The target was a formation energy of -2.1183 eV/atom, within 0.0009 eV/atom, for CsBaI3 (Pnma), to be reached by choosing the share of Cs replaced by Rb. The calculations were done with PET-MAD-S 1.6 in UPET. No runs were possible at settings other than 25, 50, 75 and 100 %.

The first run, at 100 %, gave -2.1122 eV/atom. Because the first run had already used an extreme setting and its value was too high, the search could only move in one direction. The next run used 50 %, which gave -2.1236 eV/atom. The straight line through the two latest points met the target at about 73 %. At 75 %, the nearest available setting, the result was -2.1178 eV/atom. Since this lay within the tolerance, the search was complete.